Calculations with the unnamed code, using PBEsol, are performed candidate by candidate in order to find which of 14 crystals of space group Fm-3m has a longitudinal speed of sound of 5.47 km/s, within 0.10 km/s. The table below lists the mean nearest-neighbour distance of each candidate, taken from calculations carried out previously.

| candidate | mean nearest-neighbour distance (Å) |
|---|---|
| SrCaSn2O6 | 2.1870 |
| Ca6BiSbN2 | 2.6115 |
| SrMgTi2O6 | 2.0834 |
| Mg2Sc6N | 2.4176 |
| Ca6AuSiN2 | 2.5765 |
| CuPt7 | 2.7446 |
| BaSrHf2O6 | 2.2374 |
| CaSiF6 | 1.7652 |
| Cr6Cu2CN | 2.0295 |
| YCd3 | 3.0515 |
| BaSrZr2O6 | 2.2502 |
| BaSrTi2O6 | 2.1290 |
| Ba2TiRuO6 | 2.1431 |
| Ba2ZrRuO6 | 2.1750 |

In earlier results for crystals of space group Fm-3m, the mean nearest-neighbour distances and longitudinal speeds of sound have mostly moved in opposite directions, a larger mean nearest-neighbour distance usually meaning a lower longitudinal speed of sound. The selection follows this pattern. Starting with CaSiF6, one obtains a longitudinal speed of sound of 6.49 km/s. To lower the result, a candidate with a larger mean nearest-neighbour distance is needed, and Cr6Cu2CN (2.0295 Å) is calculated next, giving 7.38 km/s. The result for Cr6Cu2CN has moved away from the target, contrary to the rule of thumb, so the mean nearest-neighbour distance is evidently not all that matters. The search continues nonetheless. The next candidate, Ca6AuSiN2, has a larger mean nearest-neighbour distance, namely 2.5765 Å, since the last result was too high. Its value is 5.49 km/s. The result agrees with the target of 5.47 km/s to within the tolerance, so this crystal is the one required.